Among 10 crystals of space group I4/mmm that contain gold, the crystal with a phonon-limited resistivity at 300 K of 11.8 μΩ cm, within 0.4 μΩ cm, was searched for by calculating candidates individually with r2SCAN in the unnamed plane-wave code.

For reference, the previously calculated Fermi velocity of each candidate is given in the table.

```
candidate  mean Fermi velocity (×10⁵ m/s)
AgAu3                                12.9
ScAu2                                 6.0
LuAu2                                 7.5
Ag3Au                                13.3
Au3Pt                                 9.6
InAu3                                12.1
Au3Pd                                 9.9
AuPd3                                 2.4
Au                                   14.3
AuPt3                                 3.2
```

The selection relied on a trend seen in earlier results for crystals of space group I4/mmm that contain gold, in which a higher Fermi velocity usually accompanies a lower phonon-limited resistivity at 300 K. For the first candidate, Au3Pt, the calculation gave 2.7 μΩ cm. To raise the value, a candidate with a lower Fermi velocity was selected. AuPd3, with 2.4 ×10⁵ m/s, gave 12.1 μΩ cm. As the value lies within the tolerance, this is the crystal sought, found after two runs.